**Matching a given minimum direct gap among crystals that contain oxygen**

The aim is to find which of 12 crystals that contain oxygen has a minimum direct gap of 1.55 eV, within 0.30 eV. The minimum direct gap is calculated for one candidate at a time with HSE06 in the unnamed plane-wave code. These calculations used structures relaxed in advance with r2SCAN+rVV10. The mean atomic mass of each candidate is already known and is listed below.

```
candidate	mean atomic mass (u)
W3Te5O (Cm)	134
CO2 (Pa-3)	15
PtIClO8 (R3)	44
ZnMoO4 (C2/c)	38
CO2 (Pbcn)	15
NiO2 (CdI2 type)	30
MoO3 (P2_1/m)	36
AgCNO (Cm)	37
CuCNO (Cm)	26
NaCNO (Cm)	16
NiPtO4 (P-3m1)	53
CO2 (Cmce)	15
```

In selecting candidates, use was made of the observation that crystals that contain oxygen with a higher mean atomic mass mostly have a smaller minimum direct gap, according to earlier results.

For the first candidate, CuCNO, the minimum direct gap comes out as 4.37 eV.

The result lies above the target, so NiPtO4, whose mean atomic mass is higher at 53 u, is calculated next. It yields 1.59 eV.

As the result lies within the tolerance, the search ended with this crystal.